## Adjusting the pressure to obtain the required mean nearest-neighbour distance in YAl2Si2 (P-3m1)

The question addressed here is which pressure gives YAl2Si2 (P-3m1) a mean nearest-neighbour distance of 2.547 Å, to within 0.003 Å. Runs are carried out with SevenNet-0 in SevenNet. It should be borne in mind that the workflow permits runs at 0, 2, 4, 6 and 8 GPa alone.

Run one is made at 0 GPa and gives 2.604 Å. It is known that pressure usually brings the atoms closer together. With the present value too high, the search therefore moves to 4 GPa, which returns 2.569 Å. The last two points, joined by a straight line, meet the target at around 6.5 GPa. Taking the nearest available setting, 6 GPa, the result is 2.553 Å. The step helped but fell short, and so 8 GPa, beyond it, is tried next. It gives 2.539 Å. The search ends without a match. Settings 6 GPa and 8 GPa are neighbours, and their results bracket the target of 2.547 Å, yet both fall outside the tolerance. Of the two, 6 GPa comes closest, with 2.553 Å, and linear interpolation puts the target at roughly 6.9 GPa.